Out of 12 crystals of space group P-4m2, I wanted one whose band gap came to 1.93 eV within 0.07 eV. I ran HSE06 calculations in the unnamed code, one candidate after another.

Each candidate's mean atomic mass was known in advance and is given here.

| candidate | mean atomic mass (u) |
|---|---|
| Al3CuP2S2 | 34 |
| Al3AgP2Te2 | 63 |
| ZnGeP2 | 50 |
| Ga3CuP2Te2 | 74 |
| HgPbTe2 | 166 |
| Al3CuP2Se2 | 46 |
| LiGa3As2Se2 | 65 |
| In2Au2SnSb | 144 |
| Ga3CuP2S2 | 50 |
| GeSnC2 | 54 |
| Al2AsP | 40 |
| MgCdS2 | 50 |

Among crystals of space group P-4m2, earlier results showed mean atomic mass and band gap mostly moving in opposite directions: a higher mean atomic mass usually meant a smaller band gap. This guided the choice.

I started with ZnGeP2, which gave 0.92 eV. Too low, so I moved to a lower mean atomic mass and tried Al3CuP2S2, whose mean atomic mass is 34 u. The result was 2.27 eV. Joining the last two results with a straight line gave about 38 u for the mean atomic mass needed. I picked Al2AsP (40 u), the nearest one left, and got 1.90 eV. That was within the tolerance of the target, so this crystal was the one I was looking for.